Goal for Hf (hcp): find the uniaxial strain along z that gives a volume per atom of 22.05 Å³, to within 0.03 Å³. Runs are done in the unnamed plane-wave code at the r2SCAN level. We can set up runs at -3, -2.5, -2, -1.5, -1, -0.5 and 0 % and at no other setting.

At −3 % the result is 21.69 Å³. So far the value is too low. Known from physics: stretching a crystal usually gives it more volume. Next run uses −2 % and gives 21.92 Å³.

The last two runs, joined by a straight line, put the target near −1.43 %. Next is −1.5 %, the nearest available, with 22.03 Å³. Target reached, and the search ends after three runs.

Each run from the steps above appears here in sequence.

| strain (%) | volume per atom (Å³) |
|---|---|
| −3 | 21.69 |
| −2 | 21.92 |
| −1.5 | 22.03 |